# Tuning the volume per atom of CeAlSn (I4_1md) by biaxial strain in the (001) plane

The biaxial strain in the (001) plane at which the volume per atom of CeAlSn (I4_1md) equals 24.396 Å³ within 0.030 Å³ is sought. Calculations are carried out with PBEsol in GPAW. The available settings are limited to -2.4, -1.6, -0.8 and 0 %, and no runs are possible at other values.

A first calculation at -0.8 % yields 24.629 Å³.

So far the result is too high. It is known that stretching a crystal usually gives it more volume. The search is therefore moved to -1.6 %, and 24.401 Å³ is obtained.

This result is accepted as within the tolerance, and the search is concluded.